At what pressure does the minimum optical phonon frequency of GeO2 (rutile) come to 112.94 cm⁻¹, within 2.00 cm⁻¹? The runs below, done with LDA in VASP 6.6.1, answer this. Keep in mind that we can run it at 0, 4, 8, 12 and 16 GPa, and at no other setting.

Starting at 0 GPa, the result was 153.62 cm⁻¹.

The first run was at one end of the available settings, and its result came out too high. That leaves only the settings on one side, so the next run used 8 GPa, which gives 135.38 cm⁻¹.

Going by a straight line through the last two points, the target should be reached near 17.8 GPa. The nearest available setting, 16 GPa, gave 113.23 cm⁻¹.

That meets the target within the tolerance, so there was no need to go further. In all, the search used three runs.